Screening crystals that contain potassium for band gap

Among 12 crystals that contain potassium, one with a band gap of 2.121 eV within 0.100 eV is sought. Candidates are calculated one after another using PBE+D3(BJ) in GPAW 26.7.0. Values of formation energy for the candidates, obtained in earlier calculations, are collected in the table below.

| candidate | structure | formation energy (eV/atom) |
|---|---|---|
| K4PbTeC | R3m | 0.07 |
| KZn2Al2 | I4/mmm | 0.15 |
| K2CaH2Cl2 | P4/mmm | −1.35 |
| KBi2 | cubic Laves | −0.30 |
| KH | rock salt | −0.27 |
| K2CdH2Br2 | P4/mmm | −0.88 |
| K2ZnH2Br2 | P4/mmm | −0.83 |
| KZn2 | cubic Laves | 0.16 |
| KNbCl6 | F-43m | −1.59 |
| KYTaInO6 | P4mm | −2.54 |
| K2Sn2O3 | R-3m | −1.52 |
| K4PbSeC | R3m | 0.02 |

The choice of candidates rests on a trend seen in earlier results for crystals that contain potassium, where a higher formation energy mostly comes with a smaller band gap.

The search begins with KBi2, whose band gap comes out as 0.000 eV.

This is too low, so a crystal with a lower formation energy is taken next: K2Sn2O3, whose formation energy is −1.52 eV/atom. It gives 1.070 eV.

Since the result is too low, KYTaInO6 is chosen next for its lower formation energy (−2.54 eV/atom). Its calculation yields 2.152 eV.

The result matches the target of 2.121 eV within the tolerance, so this is the crystal that was looked for.